## Crystals that contain phosphorus with a desired band gap

The target is a band gap of 2.259 eV within 0.200 eV. Candidates are 14 crystals that contain phosphorus, calculated successively with LAK in VASP 6.6.1. Geometries come from an earlier relaxation with PBE. The table gives the known mean atomic mass of every candidate.

\begin{tabular}{lrr}
\hline
candidate & structure & mean atomic mass (u) \\
\hline
KInBP2HO9 & P-1 & 24.78 \\
Ga4BiP3 & P-4m2 & 72.60 \\
Ga2In2As3P & Pmm2 & 78.10 \\
Al2In2SbAs2P & Pm & 73.27 \\
Al4Ga4P3N5 & Pm & 34.36 \\
SnPbBiP & R3m & 141.47 \\
YAu2P2 & I4/mmm & 108.96 \\
Ga2InP3 & Imm2 & 57.86 \\
Ga3P2N & Cc & 47.52 \\
AlInAsP & I2\_12\_12\_1 & 61.92 \\
SrCu2P2O6 & I4/mcm & 33.88 \\
LuScP2 & P4/mmm & 70.47 \\
Al3AsP2 & Cc & 36.30 \\
Li3PO4 & Pmn2\_1 & 14.47 \\
\hline
\end{tabular}

The choice is guided by earlier results for crystals that contain phosphorus: those with a higher mean atomic mass mostly have a smaller band gap. For Al2In2SbAs2P, the first candidate, the band gap is 1.074 eV. Too low. A lower mean atomic mass is needed, so Ga2InP3 (mean atomic mass 57.86 u) is calculated, giving 2.035 eV. Linear estimation suggests a mean atomic mass of about 54.27 u. Among those left, Ga3P2N (47.52 u) is closest, with a result of 1.730 eV. Ga3P2N departs from the expected trend, moving away from the target. Factors beyond the mean atomic mass matter, and the search continues. To raise the result, the next candidate has a lower mean atomic mass: Al3AsP2 at 36.30 u, yielding 2.290 eV. This crystal fulfils the requirement, and the search is complete after four runs.